At which pressure does the Fermi velocity of AlCo (CsCl type) reach 3.126 ×10⁵ m/s, within 0.010 ×10⁵ m/s? Calculations with AM05 in Elk answer this. All crystal structures had first been relaxed with PBEsol, and the calculations start from these. The available settings are 0, 3, 6, 9 and 12 GPa, and no other values can be run.

A first run is made at 0 GPa, and it gives 2.961 ×10⁵ m/s. Next comes 6 GPa, which gives 3.069 ×10⁵ m/s. It is chosen because the first run, made at the extreme setting, gave a value that was too low, so only settings on the opposite side are left to try. A linear estimate based on the last two runs gives about 9.2 GPa. Running at the nearest setting, 9 GPa, yields 3.124 ×10⁵ m/s. No more runs are needed, since this result is within the tolerance of the target.